**Minimum direct gap of crystals that contain zinc: selection of a candidate**

The question is which of 8 crystals that contain zinc has a minimum direct gap within 0.07 eV of 2.11 eV. HLE17 calculations in VASP 6.6.1 are done for one candidate at a time. The calculations used crystal structures relaxed with HSE06. The table lists the mean atomic mass of the candidates, which is already available.

| candidate | structure | mean atomic mass (u) |
|---|---|---|
| Mg2Zn3Se4S | R3m | 59.3 |
| ZnTe | P6_422 | 96.5 |
| Zn3Cd2Se4S | R3m | 76.9 |
| Zn3Hg2Se4S | R3m | 94.5 |
| ZnCu2SiS4 | Pmn2_1 | 43.6 |
| Ba3ZnP2O | P4/mmm | 79.3 |
| ZnTe | wurtzite | 96.5 |
| Zn3Be2Se4S | R3m | 56.2 |

Among crystals that contain zinc, a higher mean atomic mass has mostly gone together with a smaller minimum direct gap in earlier results, and the choice was made accordingly.

Starting with ZnTe (P6_422), the calculated minimum direct gap is 0.88 eV. Because the result is too low, Mg2Zn3Se4S is calculated next, as its mean atomic mass of 59.3 u is lower. It gives 2.61 eV. Too high a value calls for a higher mean atomic mass. The next candidate, Zn3Cd2Se4S with 76.9 u, gives 1.72 eV. Based on the results and the rule used to guide the search, the crystal sought should have a mean atomic mass between 59.3 u and 76.9 u. None of the remaining candidates falls within these limits, so the search was stopped. The nearest value came from Zn3Cd2Se4S (1.72 eV).